Screening of films with (110) faces that contain oxygen for a given work function

Among 12 films with (110) faces that contain oxygen, a crystal with a work function of 2.1 eV, within 0.2 eV, is sought. Candidates are calculated one after another with PBE, using the unnamed code. The table below lists the mean nearest-neighbour distance of each candidate, as obtained in earlier calculations.

```json
[
  {"candidate": "SrEuO2(110)", "crystal structure": "P4/mmm", "film": "5.1 Å", "mean nearest-neighbour distance (Å)": 2.3888},
  {"candidate": "Hf3V3S4O8(110)", "crystal structure": "–", "film": "7 Å, S at the surface", "mean nearest-neighbour distance (Å)": 2.0043},
  {"candidate": "ZnCdO2(110)", "crystal structure": "P4/mmm", "film": "4.6 Å", "mean nearest-neighbour distance (Å)": 2.1627},
  {"candidate": "SrZn2CdO4(110)", "crystal structure": "–", "film": "9 Å, Sr at the surface", "mean nearest-neighbour distance (Å)": 2.1751},
  {"candidate": "IrWO5(110)", "crystal structure": "Amm2", "film": "4.1 Å", "mean nearest-neighbour distance (Å)": 1.8216},
  {"candidate": "HfVO4(110)", "crystal structure": "I4_1md", "film": "9.5 Å", "mean nearest-neighbour distance (Å)": 1.8874},
  {"candidate": "IrO2(110)", "crystal structure": "rutile", "film": "6.4 Å", "mean nearest-neighbour distance (Å)": 1.9712},
  {"candidate": "Cu2P2O7(110)", "crystal structure": "C2/m", "film": "15.6 Å", "mean nearest-neighbour distance (Å)": 1.6126},
  {"candidate": "MnZn2CdO4(110)", "crystal structure": "–", "film": "9 Å, Mn at the surface", "mean nearest-neighbour distance (Å)": 2.1521},
  {"candidate": "HfO2(110)", "crystal structure": "P4_2/mnm", "film": "3.5 Å", "mean nearest-neighbour distance (Å)": 2.0560},
  {"candidate": "Hf3V3Se4O8(110)", "crystal structure": "–", "film": "7 Å, Se at the surface", "mean nearest-neighbour distance (Å)": 2.0453},
  {"candidate": "TiTaO4(110)", "crystal structure": "I4_1md", "film": "4.8 Å", "mean nearest-neighbour distance (Å)": 1.8953}
]
```

Among films with (110) faces that contain oxygen, earlier results indicate that a larger mean nearest-neighbour distance mostly goes with a smaller work function. The search uses this as a guide. For TiTaO4(110), the first candidate, the result is 4.1 eV. Because the result lies above the target, the choice falls on a crystal with a larger mean nearest-neighbour distance, namely ZnCdO2(110) (2.1627 Å). The calculated value is 4.8 eV. The result for ZnCdO2(110) moved away from the target, contrary to the rule of thumb, which shows that the mean nearest-neighbour distance is not the only factor. The search continues. Since the value exceeds the target, the next candidate should have a larger mean nearest-neighbour distance. The calculation for SrEuO2(110), whose mean nearest-neighbour distance is 2.3888 Å, gives 2.1 eV. This lies within the tolerance, and the crystal is accordingly the one being looked for.